Among 9 crystals of space group P6_3/m, we look for a transverse speed of sound of 2.062 km/s within 0.070 km/s, calculating one candidate after another with PBEsol in the unnamed code.

Earlier calculations already provide the mean nearest-neighbour distance for every candidate, listed here.

| candidate | mean nearest-neighbour distance (Å) |
|---|---|
| Si3As3N | 2.01 |
| Ti4Al3 | 2.70 |
| Nb3Se4 | 2.59 |
| Si3N4 | 1.74 |
| BaMo3Te3 | 2.84 |
| Nb3S4 | 2.46 |
| Sn3N4 | 2.03 |
| Ge3N4 | 1.84 |
| Nb3Te4 | 2.79 |

The choice is guided by earlier results for crystals of space group P6_3/m: where the mean nearest-neighbour distance is larger, the transverse speed of sound is mostly lower.

The calculation for Ti4Al3, the first candidate, yields a transverse speed of sound of 4.080 km/s. This is too high, so the next candidate has a larger mean nearest-neighbour distance: BaMo3Te3, with 2.84 Å. It gives 2.057 km/s. This is within the tolerance, so this crystal is the one sought.